The aim is to identify, among 10 crystals of three elements, a crystal with a minimum direct gap of 4.913 eV within 0.200 eV, calculating the minimum direct gap of one candidate after another with PBE+D4 in CP2K 2026.2. Before these calculations, each structure was relaxed with r2SCAN.

The following table lists the candidates with the mean atomic mass of each, taken as known.

| candidate | mean atomic mass (u) |
|---|---|
| Ga2BP3 (Imm2) | 40.53 |
| BaCd2P2 (P-3m1) | 84.82 |
| Na2TeO3 (Pma2) | 36.93 |
| MgZn3O4 (I-42m) | 35.56 |
| ZnCO3 (R-3c) | 25.08 |
| Mg2SiO4 (Pnma) | 20.10 |
| ZnCS3 (R-3c) | 34.71 |
| Mg2SiO4 (Pbam) | 20.10 |
| Zn3CdO4 (I-42m) | 46.57 |
| AlGa4P5 (Imm2) | 46.07 |

Among crystals of three elements, a higher mean atomic mass has generally gone together with a smaller minimum direct gap in earlier results, which helps to decide which candidate to try. First to be calculated is ZnCO3, which comes out at 4.653 eV. As the result is too low, the search moves to a lower mean atomic mass and takes Mg2SiO4 (Pnma) (20.10 u), which comes out at 4.904 eV. The result lies within the allowed deviation from the target, and this crystal ends the search.